## Adjusting share of Rh replaced by Ag to reach a chosen lattice parameter a in Rh (fcc)

This search looks for the share of Rh replaced by Ag at which Rh (fcc) reaches a lattice parameter a of 3.9857 Å, within 0.0100 Å. I ran the calculations with PBEsol in Quantum ESPRESSO 7.5. Only the settings 0, 25, 75 and 100 % are open to me for calculations.

I began with a run at 100 %, which gave 4.0534 Å. I started at the end of the available range and got a value that was too high. That leaves only the settings on one side, and I continued with 25 %, which gave 3.8515 Å. The linear estimate from the two latest runs is 75 %. Taking the nearest setting, 75 %, I obtained 3.9850 Å. The result lies within the tolerance of the target, so no further runs are needed.